For Ti2TaNbRu4 (P4/mmm), the aim was to find the biaxial strain in the (001) plane at which the volume per atom reaches 15.11 Å³, to within 0.02 Å³. The calculations were made with PBEsol in the unnamed plane-wave code. The calculations can only be carried out at -1, 0, +1 and +2 %, so the answer is limited to these settings.

A first run at 0 % gave a value of 14.83 Å³.

It is known that stretching a crystal usually gives it more volume. As the value was too low, the next run used +1 %, and the result was 14.95 Å³.

A linear estimate from the last two runs places the target at about +2.3 %. I ran the nearest available setting, +2 %, and obtained 15.11 Å³.

As this is within the tolerance, no further runs were needed. The search took three runs in total.